**Among crystals of space group P3m1: finding a crystal with a given elastic constant C33**

The task was to find a crystal with an elastic constant C33 of 335.1 GPa, within 20.0 GPa, among 12 crystals of space group P3m1. Calculations used PBEsol in the unnamed code, one crystal after another.

Earlier calculations gave the volume per atom of each candidate. The table lists them.

```
candidate   volume per atom (Å³)
TaGaN2                     12.27
AlNiCu                     11.96
TiCrSiC3                   11.26
B3Sb2As                    16.36
GaNiCu                     12.14
ZrAl2W3C2                  13.86
Al2GaSbAs2                 24.85
SiGe11                     22.53
TiTaCN                     10.20
ZrHfCN                     12.07
WSiN2                      10.32
AlGaBP3                    17.29
```

Among crystals of space group P3m1, a larger volume per atom had mostly gone with a lower elastic constant C33 in earlier results. We used this to choose.

The search began with AlNiCu, which gave 306.3 GPa. That was too low. So a crystal with a smaller volume per atom came next: TiCrSiC3, with 11.26 Å³. It gave 341.3 GPa. That was within the tolerance, so this crystal was the one sought. No more crystals were tried.